At which strain along [0001] under uniaxial stress does the density of Co3Si (P6_3/mmc) reach 8.34 g/cm³, within 0.01 g/cm³? Calculations with PET-OMAD-S in UPET answer this. Only the values 0, +1, +2 and +3 % can be sampled in the calculations.

We start at 0 %. The result is 8.44 g/cm³.

The last value was too high. It is known that stretching a crystal usually lowers its density. This points to +2 % as the next setting. The run gave 8.34 g/cm³. This meets the target of 8.34 g/cm³ within the tolerance. The search ends.